### Adjusting pressure to reach a target change in volume per atom for Se (C2/m)

We sought the pressure at which the change in volume per atom of Se (C2/m) reaches −2.197 %, within 0.300 %, using PBEsol calculations in VASP 6.6.1. Runs are available at 1.5, 3, 4.5 and 6 GPa and at no other settings.

The initial setting of 4.5 GPa results in −5.712 %. The result is under the target. A second calculation at 1.5 GPa, performed to find out which direction to follow, gives −2.104 %. As this falls within the tolerance, the search stops, having taken two runs in total.